## What share of N replaced by P gives AlGa2N3 (I-4m2) the lattice parameter c we want?

We want the share of N replaced by P at which AlGa2N3 (I-4m2) has a lattice parameter c of 15.6414 Å, to within 0.2000 Å, and we find it with r2SCAN calculations in the unnamed plane-wave code. Results can be obtained for 0, 16.7, 50, 83.3 and 100 % and nothing in between.

The first run, at 16.7 %, gives 13.7620 Å.

That lies below the target. To see which way to go, a second run is made at 83.3 %, and it gives 15.7286 Å.

This is close enough to the target of 15.6414 Å, and the search stops.

Interpolated between the runs, the precise point for 15.6414 Å lies near 80.3 %.